# Crystals of space group R3m: a search by volume per atom

The candidates are 12 crystals of space group R3m. The goal is a volume per atom of 24.1 Å³, within 0.7 Å³. We calculate the volume per atom of one candidate after another, with PET-MAD-S 1.6 in UPET 0.3.1.

Each candidate's mean atomic mass is known in advance. It is given below.

\begin{tabular}{lr}
\hline
candidate & mean atomic mass (u) \\
\hline
B2SbN & 39.3 \\
ZnHg4S5 & 102.8 \\
ZrTiN2 & 41.8 \\
In2AsP & 83.9 \\
AlGa3InP5 & 50.6 \\
AlGaHgO4 & 51.6 \\
SbTe3 & 126.1 \\
Ta2NbWC4 & 85.8 \\
TaNbV3Mn & 80.3 \\
In5SbAs3P & 95.2 \\
Si4Ge7Sn3 & 69.8 \\
TiSi4C5 & 22.0 \\
\hline
\end{tabular}

For crystals of space group R3m, those with a higher mean atomic mass mostly have a larger volume per atom. This guides the choice.

Start with TaNbV3Mn. The result is 14.6 Å³.

Below the target. The next candidate, SbTe3, has a higher mean atomic mass of 126.1 u. It gives 31.5 Å³.

Linear estimate for the mean atomic mass: about 106.0 u. Nearest remaining candidate: ZnHg4S5, with 102.8 u. Result: 24.7 Å³.

This is the crystal we were looking for.